### Searching single layers that contain sulfur for a target electron affinity

Using r2SCAN in VASP 6.6.1, the electron affinity was computed candidate by candidate to find, among 9 single layers that contain sulfur, one at 5.50 eV within 0.10 eV. All calculations used structures previously relaxed with PBEsol.

The following table lists the candidates together with their band gap, taken from earlier calculations.

```
candidate	band gap (eV)
ZrSnS4	0.61
CdSnP2S6	2.08
Hf3Se5S	1.21
Hf2Se3S	0.88
SnPbSeS	1.39
HfS2	1.41
TiSnS4	0.33
HfSnS4	0.68
Zr2Se3S	1.17
```

The selection relied on a trend observed earlier for single layers that contain sulfur: where the band gap was larger, the electron affinity was mostly smaller.

For CdSnP2S6, calculated first, the electron affinity came out as 3.65 eV. The result fell short of the target, so a candidate with a smaller band gap was calculated next. For Zr2Se3S, with 1.17 eV, the result was 5.57 eV. This crystal was therefore identified as the one sought, and the search ended after two runs.